Which pressure brings the mean nearest-neighbour distance of HfSiC2 (P6_3mc) to 1.9276 Å, within 0.0020 Å, was established by successive WC calculations with SIESTA 5.4.2. Calculations are available only at 0, 2.5, 5, 7.5 and 10 GPa, so the search is confined to these settings.

At 0 GPa, the initial run yields 1.9584 Å. Because pressure usually brings the atoms closer together, a result that is too high points to the side of the range where 5 GPa lies, and the run at that setting gave 1.9417 Å.

A straight line through the last two results reaches the target at about 9.2 GPa. The nearest available setting is 10 GPa, which gives 1.9267 Å. This lies within the tolerance, and the search ended there.